Using LDA in VASP, we look for the pressure that gives CuAuO (Cmme) a mean nearest-neighbour distance of 1.865 Å, within 0.001 Å. Only a discrete set of settings can be examined here, namely 0, 1.5, 3 and 6 GPa.

We begin at 0 GPa and obtain 1.882 Å. The value so far is too high. Since pressure usually brings the atoms closer together, the next setting lies on the side that corrects this, and it is 3 GPa. It gives 1.871 Å. A straight line through the last two runs reaches the target at about 4.6 GPa. The nearest setting available is 6 GPa, which gives 1.864 Å. With this result inside the tolerance, the search is complete. It took three runs.

The table below lists every run described above, in the order in which it was made.

| pressure (GPa) | mean nearest-neighbour distance (Å) |
|---|---|
| 0 | 1.882 |
| 3 | 1.871 |
| 6 | 1.864 |